### Matching a required Debye temperature across crystals of space group P-43m

To determine which of 15 crystals of space group P-43m has a Debye temperature of 315.7 K (tolerance 20.0 K), successive LDA calculations were performed in CP2K, one candidate at a time. Values of mean nearest-neighbour distance for each candidate, taken from earlier calculations, are listed below.

```
candidate  mean nearest-neighbour distance (Å)
Al4SbAs3                                 2.477
SnC7                                     1.687
Zn4SeS3                                  2.319
Ga4As3P                                  2.388
In4As3P                                  2.574
Ga4AsP3                                  2.356
Al4As3P                                  2.396
Si7Sn                                    2.373
Hg3PbSe4                                 2.676
Si7C                                     2.105
Sc3AlN4                                  1.980
GaIn3P4                                  2.427
Ge3Sn5                                   2.639
Cd3HgS4                                  2.513
Si3Ge5                                   2.381
```

In previous work on crystals of space group P-43m, crystals with a larger mean nearest-neighbour distance were found for the most part to have a lower Debye temperature. This observation informed the order in which candidates were examined.

Si3Ge5 was calculated first, with a Debye temperature of 439.2 K. To lower the value, a candidate with a larger mean nearest-neighbour distance was selected. Cd3HgS4, with 2.513 Å, gave 205.1 K. A linear estimate based on the two latest results puts the target near a mean nearest-neighbour distance of 2.451 Å. The nearest remaining candidate is GaIn3P4, with 2.427 Å, which yielded 327.5 K. This crystal thus satisfies the target of 315.7 K and concludes the search.